A defect formation energy of 4.1 eV, within 0.2 eV, is to be found among 11 silicon vacancies. Calculations with PBE in GPAW 26.7.0 are carried out for one candidate at a time. Values of the outward shift of the neighbours are available from earlier calculations for all candidates and are summarised in the following table.

```
candidate  crystal structure                                                     defect  mean outward shift of neighbours (Å)
Si4Ge3C                   Pm                 Si vacancy (site 1 of 8), cell of 31 atoms                                 -0.19
Si3Ge4Sn                P3m1                Si vacancy (next to 4 Si), cell of 31 atoms                                 -0.57
ZrSi5C6                   R3                 Si vacancy (site 3 of 3), cell of 23 atoms                                  0.11
Si13Ge3                   Cm               Si vacancy (site 11 of 13), cell of 31 atoms                                  0.19
NbSiC2                P6_3mc                               Si vacancy, cell of 31 atoms                                  0.20
Si4Ge                   Imma                 Si vacancy (site 2 of 4), cell of 29 atoms                                 -0.16
Si5Ge                  I-4m2                 Si vacancy (site 1 of 3), cell of 29 atoms                                 -0.22
Si3N4                 P6_3/m                               Si vacancy, cell of 27 atoms                                  0.13
Si4GeSnC4               P3m1                 Si vacancy (site 3 of 4), cell of 29 atoms                                  0.28
W2MoSi6                 C222  Si vacancy (next to 3 Mo, 5 Si and 2 W), cell of 35 atoms                                 -0.06
Ta2Si           antifluorite                               Si vacancy, cell of 23 atoms                                 -0.18
```

In earlier results for silicon vacancies, the defect formation energy mostly rises with the outward shift of the neighbours, a larger outward shift of the neighbours going with a higher defect formation energy. This trend guides the selection. The first candidate is the Si vacancy in Si4Ge3C, for which a defect formation energy of 1.5 eV is obtained. To raise the result, a crystal with a larger outward shift of the neighbours is required, and the Si vacancy in W2MoSi6, with -0.06 Å, is selected. It gives 1.0 eV. The result for the Si vacancy in W2MoSi6 moved away from the target, contrary to the rule of thumb, so the outward shift of the neighbours evidently does not account for everything. The search is continued. Since the value falls short of the target, a candidate with a larger outward shift of the neighbours is chosen, namely the Si vacancy in NbSiC2 (0.20 Å). The calculation yields 4.0 eV. This crystal meets the target of 4.1 eV within the tolerance and is thus the one that was sought. The search required three runs.